# Finding the strain along [100] under uniaxial stress that gives TiTaCo6 (P4/mmm) a chosen uniaxial stress

We want to find the strain along [100] under uniaxial stress at which TiTaCo6 (P4/mmm) has a uniaxial stress of -3.7 GPa, give or take 0.7 GPa. To get there we run PBEsol calculations in VASP 6.6.1. The list of possible settings is short: -3, -1.5, +1.5 and +3 %. Nothing outside that list can be run.

First we try -3 %. The result is -7.0 GPa.
The value so far is too low. We know that more stretching needs more tensile stress, so the next setting should be on the side this points to. That is -1.5 %, and it gives -3.4 GPa.
This is close enough to -3.7 GPa, and we can stop after two runs.